The maximum zone-centre phonon frequency without LO shift of ZrHfSi2O8 (I-4m2) as a function of the biaxial strain in the (001) plane

To determine the biaxial strain in the (001) plane at which ZrHfSi2O8 (I-4m2) attains a maximum zone-centre phonon frequency without LO shift of 958.09 cm⁻¹, within 4.00 cm⁻¹, a series of MACE-MPA-0 calculations was carried out in MACE. Calculations are available only at -3, -1.5, 0, +1.5 and +3 %, so the search is confined to these settings.

The first calculation, at +1.5 %, gives 944.01 cm⁻¹. The value is too low, but the direction of the required change is not yet known. A calculation at 0 % gives 959.50 cm⁻¹. This lies within the tolerance, and the search ended there. The runs suggest, on interpolation, that exactly 958.09 cm⁻¹ is reached at about +0.14 %.